Dependence of the mean nearest-neighbour distance of VPt2Si3 (Pmc2_1) on biaxial strain in the (001) plane

Calculations with PBEsol, performed in SIESTA, were used to establish at which biaxial strain in the (001) plane the mean nearest-neighbour distance of VPt2Si3 (Pmc2_1) came to 2.4476 Å within a tolerance of 0.0020 Å. Only the settings -2.4, -1.2, 0, +1.2 and +2.4 % were accessible to the calculations.

At 0 %, the initial calculation yielded 2.4410 Å.

The current value was too low, and because stretching a crystal usually moves its atoms apart, the search turned to the side this implied. At +1.2 % the result was 2.4479 Å. This met the target of 2.4476 Å within the tolerance, and no further runs were made.